**Candidate crystals of space group Fmmm for a prescribed Young's modulus**

The search covers 14 crystals of space group Fmmm. The target is a Young's modulus of 103.90 GPa with a tolerance of 8.00 GPa, and each candidate is calculated singly with PET-OMAD-S in UPET. For each candidate, earlier calculations provide the volume per atom. They are summarised below.

\begin{tabular}{lr}
\hline
candidate & volume per atom (Å³) \\
\hline
ZrTa3Si2Ge2 & 16.461 \\
ZrTa2 & 18.814 \\
CsK3Pd2Cl8 & 30.489 \\
NbMo2 & 15.979 \\
Nb2W3 & 16.383 \\
Pt2TeS & 22.129 \\
HfTaSi & 16.863 \\
Ta2Mo & 16.802 \\
HfMoSi & 15.879 \\
GaTlTeSe & 27.594 \\
Zr3TaSi2Ge2 & 17.544 \\
Pt6Si2Ge & 15.636 \\
Ti2W5 & 15.685 \\
Nb2Ag & 17.161 \\
\hline
\end{tabular}

For crystals of space group Fmmm, the Young's modulus has mostly decreased as the volume per atom increased in earlier results. The choice of the next candidate follows this pattern.

For the first candidate, HfMoSi, the Young's modulus is 241.88 GPa.

This result is too high. A crystal with a larger volume per atom is taken next. This is Pt2TeS, with a volume per atom of 22.129 Å³, and it gives 53.96 GPa.

The last two results define a straight line that meets the target at a volume per atom near 20.468 Å³. The candidate ZrTa2, with 18.814 Å³, comes closest. The calculation gives 63.10 GPa.

The value falls short of the target, so the search moves to a smaller volume per atom. The next candidate, Nb2W3, has 16.383 Å³. It yields 209.34 GPa.

A linear estimate based on the two most recent results suggests a volume per atom of about 18.136 Å³. The nearest remaining crystal is Zr3TaSi2Ge2, whose volume per atom is 17.544 Å³. It gives 107.55 GPa.

Zr3TaSi2Ge2 meets the target with 107.55 GPa. The search needed five runs.